Which of the 11 crystals of four elements reaches a formation energy of -0.2591 eV/atom, within 0.0500 eV/atom? The candidates are calculated in turn with r2SCAN, using VASP. The following table gives the mean nearest-neighbour distance of the candidates, as obtained in earlier calculations.

```
candidate     structure  mean nearest-neighbour distance (Å)
Hf2TiMoN4          P4mm                               2.1154
Nb5MoC3N3          P3m1                               2.1861
TaNb5C3N3         P-62m                               2.1922
Mg2ZnCd2Ni         F222                               2.6386
Al6CuPt3Ir2        Cmmm                               2.6270
Sc3Al2GaN6         Pmm2                               2.1012
In3AgP2Se2        P-4m2                               2.5828
Ag2SnPbS4          C2/m                               2.7005
Ga3In4Sb4As3         Cm                               2.6040
Rb2CuPbBr6        Fm-3m                               2.8727
ScGa2InO6         P-3m1                               1.9820
```

Earlier results for crystals of four elements show that those with a larger mean nearest-neighbour distance mostly have a higher formation energy. This guides the choice of the next candidate. The calculation for Sc3Al2GaN6, the first candidate, yields -1.5377 eV/atom. The value is below the target, which points to a larger mean nearest-neighbour distance. Accordingly, Mg2ZnCd2Ni (mean nearest-neighbour distance 2.6386 Å) is calculated and gives -0.1053 eV/atom. The last two results indicate, by a linear estimate, a mean nearest-neighbour distance of roughly 2.5809 Å. Among those left, In3AgP2Se2 with 2.5828 Å is nearest, and its result is -0.4467 eV/atom. According to a straight line through the last two points, the target lies at a mean nearest-neighbour distance of about 2.6135 Å. The remaining candidate closest to this is Ga3In4Sb4As3 (2.6040 Å), giving -0.2867 eV/atom. With this value the target of -0.2591 eV/atom is met within the tolerance, and this crystal is taken as the one sought.